Matching a wanted maximum zone-centre phonon frequency without LO shift across crystals of three elements

Which of 10 crystals of three elements reaches a maximum zone-centre phonon frequency without LO shift of 204.5 cm⁻¹, within 40.0 cm⁻¹? To answer this, the maximum zone-centre phonon frequency without LO shift is computed with CHGNet 0.3.0 in the chgnet package for one candidate at a time.

Each candidate's mean nearest-neighbour distance has been calculated before, and the table below summarizes these results.

```
candidate         structure  mean nearest-neighbour distance (Å)
HfSnO4                P-4m2                                 2.06
BaNi3O4                Cmmm                                 2.01
Cd2TeSe               P-4m2                                 2.74
Sn4Se3S               Pm-3m                                 3.01
SrHfO3     cubic perovskite                                 2.24
VWO5                   I4mm                                 1.86
SrAl2Si2              P-3m1                                 2.67
CoCO3                  R-3c                                 1.47
SrTiO3                 P4mm                                 2.08
MnNi2Sn             Heusler                                 2.61
```

For crystals of three elements, a larger mean nearest-neighbour distance has mostly been found together with a lower maximum zone-centre phonon frequency without LO shift in earlier results. The search uses this to decide which candidate to calculate next.

The first candidate is VWO5, whose maximum zone-centre phonon frequency without LO shift comes out as 1008.8 cm⁻¹. This is too high, so the next candidate should have a larger mean nearest-neighbour distance. The choice is Cd2TeSe, whose mean nearest-neighbour distance is 2.74 Å, and it gives 127.2 cm⁻¹. From the last two points, a linear estimate suggests a mean nearest-neighbour distance of roughly 2.66 Å. The candidate nearest to this is SrAl2Si2, with 2.67 Å, and its result is 208.5 cm⁻¹. The result matches the target of 204.5 cm⁻¹ within the tolerance, so the search stops with this crystal.